For SnSe2 (CdI2 type), we look for the biaxial strain in the (0001) plane that brings the maximum zone-centre phonon frequency without LO shift to 223.3 cm⁻¹, allowing a tolerance of 2.0 cm⁻¹. Each run is a PBE+D3(BJ) calculation in GPAW. We are restricted here to a fixed set of settings, namely -3, -1.5, 0, +1.5 and +3 %.

Our starting point is +1.5 %. There the result is 233.1 cm⁻¹. The result exceeds the target, and we do not yet know which way to go. So we try -1.5 %, where the value is 249.5 cm⁻¹.

By a linear estimate through the last two runs, the target lies near +3.3 %. The run at +3 %, the nearest available setting, gives 224.4 cm⁻¹. The result is within the tolerance of the target value, so no further runs are needed. In total the search took three runs.